Target Fermi velocity in crystals of space group P-6m2 that contain ruthenium

Target: a Fermi velocity of 2.980 ×10⁵ m/s, within 0.080 ×10⁵ m/s. Candidates: 12 crystals of space group P-6m2 that contain ruthenium. Method: PBE in VASP 6.6.1, one candidate at a time.

Below is the mean nearest-neighbour distance for each candidate. These values come from earlier calculations.

| candidate | mean nearest-neighbour distance (Å) |
|---|---|
| Co2CuRu | 2.5341 |
| NiRu2Mo | 2.6145 |
| Ru3Mo | 2.6822 |
| IrRu3 | 2.6576 |
| Co2NiRu | 2.5094 |
| RuBC | 1.9250 |
| Co3Ru | 2.4986 |
| Ni2CuRu | 2.5453 |
| TiTaRu2 | 2.6476 |
| NiIrRu2 | 2.6022 |
| NiPtRu2 | 2.5948 |
| TaRuN2 | 2.1861 |

The choice follows a trend seen in earlier results for crystals of space group P-6m2 that contain ruthenium. When the mean nearest-neighbour distance is larger, the Fermi velocity is mostly higher too.

The first candidate is NiIrRu2. Its Fermi velocity comes out as 3.698 ×10⁵ m/s. Above the target, so we move to a smaller mean nearest-neighbour distance. Co3Ru has 2.4986 Å and gives 2.805 ×10⁵ m/s. A straight line through the last two results points to a mean nearest-neighbour distance of about 2.5189 Å. So Co2NiRu, with 2.5094 Å, is next. This gives 2.547 ×10⁵ m/s. The result for Co2NiRu moved away from the target, against the rule of thumb. So mean nearest-neighbour distance is not all that counts. The search goes on. As that fell short of the target, NiPtRu2 followed, a crystal with a larger mean nearest-neighbour distance (2.5948 Å), and it gave 2.949 ×10⁵ m/s. This crystal meets the target of 2.980 ×10⁵ m/s. The search ends here.